**Finding the biaxial strain in the (0001) plane that gives YCuO2 (P6_3/mmc) a target strain normal to the plane**

For YCuO2 (P6_3/mmc), I want the biaxial strain in the (0001) plane that puts the strain normal to the plane at 0.7 %, within 0.1 %. The runs use r2SCAN in the unnamed code. I could only run the calculations at -1, -0.5, +0.5 and +1 %.

My first run is at +1 % and yields -0.6 %. Because a crystal that is stretched in a plane usually gets thinner across it and the current value is too low, the next setting to try is +0.5 %. It gives -0.3 %. From a straight line through the last two points, the target should lie at about -1.17 %. The closest setting I can use is -1 %, and it gives 0.7 %. This result is within the tolerance, which ends the search after three runs.

I collect the runs from this section in the following table, in chronological order.

```
strain (%)  normal strain (%)
1                        -0.6
0.5                      -0.3
-1                        0.7
```